# TiW7 (Cmmm): reaching a target density of states near the Fermi level by varying the share of W replaced by Ta

Which share of W replaced by Ta gives TiW7 (Cmmm) a density of states near the Fermi level of 0.563 states/eV per atom? A result within 0.005 states/eV per atom counts as a hit. Runs are made with r2SCAN in the unnamed code. The runs are limited to 0, 3.57, 7.14 and 14.29 %.

We begin with 3.57 %. This gives 0.548 states/eV per atom.

We are below the target. With one run, the trend is unknown. The next run is at 0 % and gives 0.543 states/eV per atom.

A linear estimate from the last two runs points to about 14.3 %. We take the nearest setting, 14.29 %. The result is 0.640 states/eV per atom.

The results at 3.57 % and 14.29 % lie on either side of the target. A run at 7.14 %, between them, gives 0.564 states/eV per atom.

The target of 0.563 states/eV per atom is met at 7.14 %, with 0.564 states/eV per atom. In total we made four runs.

The runs can be interpolated. Exactly 0.563 states/eV per atom then corresponds to about 6.92 %.